Screening crystals that contain molybdenum for a target shear modulus

The question here is which of 11 crystals that contain molybdenum has a shear modulus of 81.7 GPa, within 4.0 GPa, where the shear modulus is calculated with SevenNet-l3i5 in SevenNet one candidate at a time. For each candidate, the volume per atom is known from earlier work, and the table below summarises it.

```
candidate    structure  volume per atom (Å³)
VMo2N3             R32                   9.7
Ti3MoSi4            Pm                  14.7
AlMo3            Fm-3m                  15.5
LaMoSb3           Pbcm                  26.1
CrWMoN3            R32                   9.7
TiMoN               C2                  12.1
TiAl5CoMo       P4/mmm                  14.8
WMoSi3Ge          Amm2                  14.1
ZrMoN2           P-3m1                  11.4
Ti3Al2Mo3C4       P3m1                  12.6
WMoN2             Pmma                  10.2
```

The choice is guided by a pattern seen in earlier results for crystals that contain molybdenum: a larger volume per atom mostly comes with a lower shear modulus.

The first candidate is LaMoSb3, and its shear modulus comes out as 27.6 GPa. Because the result is too low, we choose AlMo3 next, whose volume per atom of 15.5 Å³ is smaller. Its value is 34.5 GPa. Below target. A candidate with a smaller volume per atom is taken: CrWMoN3, volume per atom = 9.7 Å³, giving 132.2 GPa. A straight line through the last two results puts the target at a volume per atom of about 12.7 Å³. Of the remaining candidates, Ti3Al2Mo3C4 comes nearest with 12.6 Å³, and it gives 79.4 GPa. This crystal meets the tolerance, and the search closes after four runs.